**Finding the biaxial strain in the (010) plane that gives Zn2SiGeN4 (Pc) a chosen volume per atom**

What biaxial strain in the (010) plane gives Zn2SiGeN4 (Pc) a volume per atom of 10.569 Å³, within 0.040 Å³? PET-MAD-S 1.6 calculations in UPET provide the answer. Calculations are available only at -3, -1.5, 0, +1.5 and +3 %.

At 0 %, the first run gives 10.795 Å³. The value so far is too high. Since stretching a crystal usually gives it more volume, the next setting is −1.5 %, which gives 10.570 Å³. That lies close enough to the target of 10.569 Å³, and the search stops here.